Search among films that contain boron for a wanted minimum direct gap

The question was which of 11 films that contain boron would give a minimum direct gap of 2.0 eV, with a tolerance of 0.1 eV. Candidates were calculated one after the other with r2SCAN in the unnamed plane-wave code.

The mean nearest-neighbour distance of each candidate was already known from earlier calculations and is listed below.

\begin{tabular}{lrrr}
\hline
candidate & crystal structure & film & mean nearest-neighbour distance (Å) \\
\hline
InAg2BS4(100) & I-4 & 5.5 Å & 2.1262 \\
BSbO4(110) & I4\_1/amd & 8.9 Å & 1.5855 \\
AlBN2(11-20) & P3m1 & 5.7 Å & 1.5764 \\
BAsO4(100) & I-4 & 6.9 Å & 1.4878 \\
BAs(110) & zinc blende & 11.8 Å & 2.0432 \\
InBPN(11-20) & P3m1 & 10.1 Å & 1.7692 \\
In2BAs3(100) & Imm2 & 9.8 Å & 2.2616 \\
GaAg2BS4(100) & I-4 & 13.7 Å & 2.1260 \\
AlBP2(100) & C2/m & 5.9 Å & 1.9990 \\
Al3InBAs5(11-20) & R3m & 3.9 Å & 2.2941 \\
AlBPN(11-20) & P3m1 & 9.5 Å & 1.7162 \\
\hline
\end{tabular}

For films that contain boron, earlier results had shown that the mean nearest-neighbour distance and the minimum direct gap mostly moved in opposite directions, with a larger mean nearest-neighbour distance giving a smaller minimum direct gap. We relied on this when choosing.

We started with AlBN2(11-20), which gave 3.0 eV. With the result too high, we chose InBPN(11-20), whose mean nearest-neighbour distance of 1.7692 Å was larger. Its calculation gave 0.6 eV. A straight line through the last two results put the target at a mean nearest-neighbour distance of about 1.6567 Å. Of the candidates left, AlBPN(11-20) came nearest, at 1.7162 Å, and it gave 2.0 eV. This crystal met the requirement, and no further candidates were checked.